## A crystal with the wanted density among crystals of three elements

I looked for a density of 6.1 g/cm³, within 0.3 g/cm³, among 10 crystals of three elements. Each candidate was calculated in turn, using PET-OMat-S in UPET.

The mean atomic mass is already known for every candidate. Here it is:

| candidate | structure | mean atomic mass (u) |
|---|---|---|
| MgHg3Te4 | P-43m | 142 |
| HfTiRu3 | P4mm | 106 |
| Ta2NbAl9 | Fmmm | 58 |
| TaSi5C6 | P31m | 33 |
| Cu3Au3Sn2 | Pm | 127 |
| ZrHf7Si8 | Cmmm | 98 |
| Li5MgP | P4/mmm | 13 |
| MgAl3B8 | Pmmm | 16 |
| YAlAs2 | P4/mmm | 66 |
| LaInCu2 | Heusler | 95 |

Earlier results help here. For crystals of three elements, those with a higher mean atomic mass mostly show a higher density. So the mean atomic mass guides the search.

1. MgHg3Te4 came first, with a result of 6.5 g/cm³.
2. Too high. Next was Cu3Au3Sn2, with a lower mean atomic mass of 127 u. The result was 12.2 g/cm³.
3. With Cu3Au3Sn2 the result moved the wrong way. So mean atomic mass isn't the only factor. I continued from there. Since the value is too high, Ta2NbAl9 follows. Its mean atomic mass of 58 u is lower. The calculation gives 6.0 g/cm³.

That matches 6.1 g/cm³ within the tolerance. This is the one. It took three runs.